The question is at which biaxial strain in the (0001) plane the minimum direct gap of GaN (wurtzite) reaches 2.005 eV, within 0.007 eV. We answer it with PBE calculations in Quantum ESPRESSO 7.5. The calculations used structures that had first been relaxed with PBEsol. For this question, only the settings -1, -0.5, 0, +0.5 and +1 % are open to us in the runs.

At +1 %, the first calculation gives 1.868 eV. Because the opening run was made at an extreme setting and already gave a value that is too low, the search can only move in one direction. We continue with 0 %, which yields 1.964 eV. A straight line through the two latest points gives about -0.43 %. We run the nearest available setting, -0.5 %, and get 1.986 eV. The last two runs, joined by a straight line, point to roughly -0.93 %. At -1 %, the nearest setting available, the result is 2.003 eV. The result is within the tolerance, which completes the search. In total we made four runs.